For ZrAsBr (single layer), the biaxial strain in its plane is changed until the minimum direct gap comes to 1.988 eV, within 0.005 eV. Method: PBE. Program: Quantum ESPRESSO 7.5. Runs are available only at 0, +1, +2 and +4 %.

Run 1 at 0 % gives 1.895 eV. The first run sat at an extreme setting and came out too low. That leaves settings on one side only. +1 % is next. It gives 1.938 eV. A straight line through the two latest runs meets the target at about +2.2 %. At +2 %, the nearest setting, the run gives 1.959 eV. The last two runs, joined by a straight line, point to about +3.4 %. The closest available setting is +4 %, which gives 1.988 eV. That is close enough to 1.988 eV. Search done after four runs.